Calculations with PBE, run in VASP 6.6.1, were used to find the thickness of a film with (11-20) faces that brings the band gap of BeTe (wurtzite) to 2.30 eV, allowing a deviation of 0.04 eV. Calculations for this entry are available only at 4, 8, 12 and 16 Å.

A first calculation at 16 Å returns 2.18 eV. The opening run sat at the end of the available range and fell short of the target. Only one direction is left to try, so 8 Å follows, with a result of 2.44 eV. With the target bracketed by the runs at 8 Å and 16 Å, a setting in between, 12 Å, is chosen, and it yields 2.27 eV. The value is close enough to the target of 2.30 eV, which ends the search after three runs.